# Exercise: setting the minimum direct gap of KCl (CsCl type) by changing the thickness of a film with (110) faces

Using PBE in CP2K, we search for the thickness of a film with (110) faces at which the minimum direct gap of KCl (CsCl type) equals 4.116 eV within 0.006 eV. You can only run the calculation at the following settings: 8.1, 10.8, 13.6 and 16.3 Å.

Our first run is at 16.3 Å. The result is 4.236 eV.
Our first run sat at the end of the range of settings, and its value came out too high. Only settings on one side remain, so we try 10.8 Å next, which gives 4.197 eV.
The result moved the right way without reaching the target. A run further on, at 8.1 Å, gives 4.115 eV.
This is within the tolerance, so the search ends here.